At which share of Se replaced by S does Ga2TeSe2 (I4_1md) have a mean nearest-neighbour distance of 2.37 Å? A deviation of up to 0.01 Å is accepted. The search uses HSE06 calculations run in VASP 6.6.1. The set of accessible settings is limited to 0, 25, 50, 75 and 100 %.

The search starts at 25 %. The result is 2.42 Å. The result lies above the target. The direction of change is not yet known. A second run follows at 0 %. It gives 2.46 Å. The last two results define a straight line. It meets the target near 56 %. The next run is at 50 %, the nearest available setting, and gives 2.39 Å. Drawing a straight line through the last two runs puts the target at about 64 %. The run is made at 75 %, as close as possible. It gives 2.37 Å. The target of 2.37 Å is met within the tolerance. The search stops here.

All runs from this protocol are collected in the following table. They appear in the order of execution.

| share replaced (%) | mean nearest-neighbour distance (Å) |
|---|---|
| 25 | 2.42 |
| 0 | 2.46 |
| 50 | 2.39 |
| 75 | 2.37 |